The question here is which of 8 crystals of space group P4/nmm that contain sulfur has a heat capacity at 300 K of 23.59 J/(K·mol of atoms), within 0.09 J/(K·mol of atoms). The heat capacity at 300 K is calculated with PBEsol in VASP, one candidate at a time. We already have the volume per atom of every candidate from earlier calculations. These values are:

```
candidate  volume per atom (Å³)
BaAgSF                    20.13
NaLiS                     17.23
KLiS                      21.02
HfSiS                     16.16
ZrSiS                     16.60
BaCuSF                    18.24
HfGeS                     16.86
RbLiS                     22.86
```

Earlier results for crystals of space group P4/nmm that contain sulfur show that those with a larger volume per atom mostly have a higher heat capacity at 300 K. This guides the choice of the next candidate. The search begins with ZrSiS, and the result is 21.95 J/(K·mol of atoms). Since the value falls short of the target, KLiS was taken next because of its larger volume per atom of 21.02 Å³. The result is 23.31 J/(K·mol of atoms). Too low. Moving to a larger volume per atom, the search takes RbLiS, at 22.86 Å³, which returns 23.62 J/(K·mol of atoms). This crystal is the one the search was for. It took three runs to find it.